Finding the biaxial strain in the (100) plane that gives MgCd2Te2S (Imm2) its target minimum direct gap

The question for MgCd2Te2S (Imm2) is at which biaxial strain in the (100) plane its minimum direct gap reaches 1.217 eV, within 0.020 eV. We answer it with HSE06@PBE calculations in GPAW. We did not relax the structures in this step. That had already been done with PBE. The settings available for runs are 0, +1, +2 and +3 %, and only those.

Starting point: +1 %, which gives 1.448 eV.
Too high so far. One run is not enough to know which way to go, so a second one at 0 % follows, giving 1.565 eV.
A linear estimate from the last two points puts the target near +3.0 %, so we run the closest setting, +3 %, and get 1.204 eV.
Good enough: it is inside the tolerance band around 1.217 eV, so no further runs are needed.